# Biaxial strain in the (0001) plane required for a target band gap in Al2AsP (R3m)

Al2AsP (R3m): the biaxial strain in the (0001) plane is sought at which the band gap equals 1.74 eV within 0.01 eV. Runs use rSCAN in VASP. The available settings are limited to -1, -0.5, 0, +0.5 and +1 %.

First run, at 0 %: 1.71 eV.

Too low. With one run the direction is unknown, so a second run is made at −0.5 %: 1.66 eV.

A straight line through the last two runs reaches the target at about +0.30 %. The nearest available setting, +0.5 %, gives 1.74 eV.

The result lies within tolerance. Total: three runs.